For ZrTi4N5 (I4/m), the strain along [100] under uniaxial stress is sought at which the transverse strain equals -0.5 %, within 0.1 %. Calculations with PET-MAD-S 1.6, carried out in UPET 0.3.1, provide the answer. The available settings are restricted to -2.4, -1.2, +1.2 and +2.4 %, and no intermediate values can be computed.

At +1.2 %, the starting point, the result is -0.2 %. The next run uses +2.4 % and gives -0.5 %. This setting was chosen because the value so far was too high, and a crystal that is stretched in one direction usually shrinks across it. It agrees with the target of -0.5 % within the tolerance, which concludes the search.